The question is which of these 15 crystals that contain magnesium has a band gap of 1.4 eV, within 0.2 eV. The band gap is calculated with LDA in GPAW, one candidate at a time. The crystal structures were relaxed with PBEsol beforehand, and these calculations use those geometries.

Every candidate has a known mean atomic mass, shown in the following table.

```json
[
  {"candidate": "MgBe2N2 (P-3m1)", "mean atomic mass (u)": 14.1},
  {"candidate": "Mg2SiGeN4 (Pc)", "mean atomic mass (u)": 25.7},
  {"candidate": "MgZn2Hg3Te6 (P3m1)", "mean atomic mass (u)": 126.9},
  {"candidate": "MgAlGaO4 (Imma)", "mean atomic mass (u)": 26.4},
  {"candidate": "Mg3FeF8 (Cmmm)", "mean atomic mass (u)": 23.4},
  {"candidate": "MgZn3Se4 (Pm)", "mean atomic mass (u)": 67.0},
  {"candidate": "MgAl (R-3m)", "mean atomic mass (u)": 25.6},
  {"candidate": "MgCd5Te3Se3 (P3m1)", "mean atomic mass (u)": 100.5},
  {"candidate": "MgRh2O4 (spinel)", "mean atomic mass (u)": 42.0},
  {"candidate": "MgTaNbO6 (P4_2nm)", "mean atomic mass (u)": 43.8},
  {"candidate": "MgSO4 (Cmcm)", "mean atomic mass (u)": 20.1},
  {"candidate": "MgGa6Ir6 (P6/mmm)", "mean atomic mass (u)": 122.8},
  {"candidate": "MgIn2O4 (Imma)", "mean atomic mass (u)": 45.4},
  {"candidate": "Mg3As2 (P-3m1)", "mean atomic mass (u)": 44.6},
  {"candidate": "MgSeO4 (Cmcm)", "mean atomic mass (u)": 27.9}
]
```

The choice follows a trend seen in earlier results for crystals that contain magnesium: those with a higher mean atomic mass mostly have a smaller band gap.

The first candidate is MgGa6Ir6, with a band gap of 0.0 eV.

The last result lies below the target. Going to a lower mean atomic mass, the choice is MgCd5Te3Se3 with 100.5 u, giving 0.2 eV.

To bring the value up, the next candidate has a lower mean atomic mass: MgZn3Se4 (67.0 u). The result is 1.3 eV.

The value is acceptably close to 1.4 eV, which makes this crystal the answer.